# Search over share of Si replaced by Nb for a set lattice parameter a in SiC (wurtzite)

The target is a lattice parameter a of 3.440 Å for SiC (wurtzite), with a tolerance of 0.030 Å. The setting varied is share of Si replaced by Nb. Each run is a PBE calculation in VASP 6.6.1. Runs are available only at 0, 33.3, 50, 83.3 and 100 %.

The search starts at 33.3 %. The result there is 3.303 Å. The result is too low. With only one point, the direction is unknown. A second run at 83.3 % gives 3.627 Å. The next setting comes from a straight line through the last two runs, which gives about 54 %. The nearest available choice is 50 %. The run there gives 3.437 Å. This is within the tolerance of the target. The search ends.

The complete set of runs is tabulated here in sequence.

| share replaced (%) | a (Å) |
|---|---|
| 33.3 | 3.303 |
| 83.3 | 3.627 |
| 50 | 3.437 |